The bulk modulus of 10 crystals of three elements is not yet known. One with 75.37 GPa, within 5.00 GPa, is wanted. They are calculated one at a time with MACE-MPA-0+D3(BJ) in MACE 0.3.16. The candidates and their volumes per atom from earlier calculations are listed in the table.

| candidate | structure | volume per atom (Å³) |
|---|---|---|
| ScGaO3 | R3c | 10.73 |
| In8Se7S | Cm | 29.80 |
| ZrSnS4 | P2/m | 22.45 |
| Bi4As2Se3 | P-3m1 | 27.67 |
| Mg2TeSe | R-3m | 22.47 |
| SrTiO3 | R3m | 12.07 |
| AlInO3 | R32 | 10.65 |
| CaZrO3 | cubic perovskite | 14.19 |
| Zn3CdS4 | P-43m | 20.81 |
| B2PN | P-6m2 | 11.56 |

For crystals of three elements, earlier results link volume per atom and bulk modulus. A larger volume per atom usually comes with a lower bulk modulus. The next candidate is chosen on this basis.

1. The first calculation, for ScGaO3, gives 178.83 GPa.
2. That is too high. The next candidate has a larger volume per atom. It is Mg2TeSe, at 22.47 Å³, and it gives 60.63 GPa.
3. Joining the last two results with a straight line gives a target volume per atom of about 21.01 Å³. Next is Zn3CdS4, the closest left at 20.81 Å³. It gives 72.63 GPa.

Its value meets the target of 75.37 GPa. This is the crystal that was looked for.